**Setting the bulk modulus of Zr7HfN8 (C2/m) by adjusting the share of N replaced by C**

The aim is to find the share of N replaced by C at which the bulk modulus of Zr7HfN8 (C2/m) equals 220.14 GPa to within 0.70 GPa. I use PET-OMat-S calculations carried out with UPET 0.3.1. Only the settings 37.5, 62.5, 75 and 100 % could be computed, so the answer has to be chosen from among them.

I begin at 62.5 %, where I find 226.81 GPa. The value lies above the target. With only one point I cannot tell the direction, so I try 100 % next and obtain 220.25 GPa. This is close enough to 220.14 GPa to meet the tolerance, and I stopped there.